## Tuning the band gap of Al3InO6 (R3) by biaxial strain in the (0001) plane

Using VASP 6.6.1 with PBEsol, I determine at which biaxial strain in the (0001) plane the band gap of Al3InO6 (R3) is 3.46 eV, to within 0.03 eV. The set of settings I can compute is fixed to -1.2, 0, +1.2 and +2.4 %, and no other setting can be checked.

I start at 0 %. The result is 3.63 eV. The value is too high, but I do not yet know the direction. At +1.2 %, I obtain 3.47 eV. With this the target is met, and I close the search after two runs.